The aim was to identify, among 11 films with (11-20) faces, a crystal whose ionisation energy is 4.841 eV to within 0.050 eV, with each candidate calculated in turn by LDA in GPAW. Prior to these calculations, all structures were relaxed with PBE.

Table entries below give the band gap of each candidate as known from earlier calculations.

| candidate | crystal structure | film | band gap (eV) |
|---|---|---|---|
| PbSnS2(11-20) | R-3m | 8.4 Å | 1.034 |
| GaInAsN(11-20) | P3m1 | 7.4 Å | 0.326 |
| CuAgBr2(11-20) | P3m1 | 4.2 Å | 1.292 |
| MgTe(11-20) | wurtzite | 11.5 Å | 2.437 |
| SnPb2SeS2(11-20) | P3m1 | 4.3 Å | 1.330 |
| ZnSiN2(11-20) | P3m1 | 7.7 Å | 1.074 |
| MgZnSeS(11-20) | P3m1 | 4.0 Å | 2.945 |
| GaInP2(11-20) | R3m | 8.1 Å | 1.302 |
| BeCdHgTe3(11-20) | P3m1 | 8.9 Å | 1.163 |
| In2AsP(11-20) | R3m | 6.4 Å | 0.587 |
| In3SbP2(11-20) | P3m1 | 6.6 Å | 0.532 |

In earlier results for films with (11-20) faces, crystals with a larger band gap mostly had a higher ionisation energy as well, which guides the selection here. A first calculation for MgTe(11-20) gives 6.045 eV. Being too high, this led us to a candidate with a smaller band gap, namely In2AsP(11-20) (0.587 eV), for which the calculation gives 5.213 eV. The value lies above the target, and the next candidate, GaInAsN(11-20), has a smaller band gap of 0.326 eV. It yields 4.866 eV. With this result, the search has found the crystal it was looking for, after three runs.